The target for TiO2 (Pnma) is an ionisation energy of 6.178 eV, within 0.005 eV. The setting to find is the thickness of a film with (001) faces, and AM05 calculations in SIESTA 5.4.2 are used for it. The geometries used here had been relaxed with PBE first. The choice is limited to 4.5, 9, 13.6 and 18.1 Å. Settings in between can't be run.

Run one is at 13.6 Å and yields 6.192 eV. That is too high. One run alone does not tell which way to go, so the next is at 9 Å. It gives 6.180 eV. Close enough to the target of 6.178 eV. The search ends after two runs.